**Searching crystals that contain germanium for a wanted elastic constant C33**

Here is how I searched 11 crystals that contain germanium for an elastic constant C33 of 49.76 GPa, within 10.00 GPa. The runs used PET-OMat-S in UPET 0.3.1, one candidate at a time. The table lists the volume per atom of every candidate. These values come from earlier calculations.

| candidate | volume per atom (Å³) |
|---|---|
| Ge4PbC5 (R3m) | 13.4 |
| VGeSnC (P3m1) | 18.6 |
| CaY2Ge2 (P4/mbm) | 24.9 |
| Ti2V2SiGe (P4mm) | 14.9 |
| GePb2 (P-3m1) | 36.6 |
| WGe (WC type) | 15.9 |
| Y2AgGe2 (P4/mbm) | 21.9 |
| BaNi2SiGe (I4mm) | 20.0 |
| HfCo4Ge6 (I-42m) | 15.0 |
| Os4Si3Ge (R3) | 14.1 |
| NbGe2B (R3m) | 15.6 |

The choice follows a trend seen for crystals that contain germanium: where the volume per atom is larger, the elastic constant C33 is mostly lower.

1. The first run was for HfCo4Ge6. It gave an elastic constant C33 of 273.82 GPa.
2. The result was above the target. So I went to a larger volume per atom and chose CaY2Ge2 (24.9 Å³). That gave 96.14 GPa.
3. The value was too high, so the next candidate needed a larger volume per atom. GePb2 has 36.6 Å³. Its result was 48.98 GPa.

This one fits, so I stopped here.